## Search over share of Sc replaced by Al for a chosen shear modulus of ScN (rock salt)

The task is to find the share of Sc replaced by Al at which the shear modulus of ScN (rock salt) reaches 164.71 GPa, within 3.00 GPa. Calculations with PBE in Quantum ESPRESSO answer this. Calculations are available only at 25, 50, 75 and 100 %.

The first run is at 75 %. It gives 182.46 GPa. The target is lower than this. To learn which way to go, a second run is made at 100 %. It yields 213.41 GPa. By a straight line through the last two results, the target lies at about 61 %. Of the available settings, 50 % is nearest. It yields 166.53 GPa. The target of 164.71 GPa is reached within the tolerance. The search ends after three runs.